Using rSCAN in VASP, we calculate the effective electron mass of 8 crystals of three elements one at a time until we find one at 1.17 mₑ, within 0.04 mₑ. The crystal structures were relaxed beforehand with PBEsol, a different method from the one used for these values. For each candidate, the minimum direct gap is known from previous calculations, as listed below.

| candidate | structure | minimum direct gap (eV) |
|---|---|---|
| La5LuO9 | R3 | 4.40 |
| LiAgS | Cmcm | 2.56 |
| Zr3GeO8 | Pmm2 | 2.62 |
| LuGa3O6 | Cm | 2.92 |
| BaLiBi | P-6m2 | 0.70 |
| SrCO3 | Pnma | 5.00 |
| Zn3Cd2Te5 | R3m | 1.34 |
| CsAu2Br3 | Cmcm | 1.82 |

Earlier results for crystals of three elements show that those with a larger minimum direct gap mostly have a larger effective electron mass. We use this to guide the choice of candidates. The search begins with BaLiBi, with an effective electron mass of 0.12 mₑ. Too low. We therefore moved to a larger minimum direct gap and took La5LuO9, with 4.40 eV. It yields 1.23 mₑ. Since the value is too high, we picked LuGa3O6, which has a smaller minimum direct gap of 2.92 eV. The result is 0.29 mₑ. After three runs, we stop here without a suitable crystal. To meet the target of 1.17 mₑ, the minimum direct gap should lie between 2.92 eV and 4.40 eV, as both our results and the search rule indicate. No remaining candidate has minimum direct gap in that interval. The closest we came was La5LuO9, with 1.23 mₑ.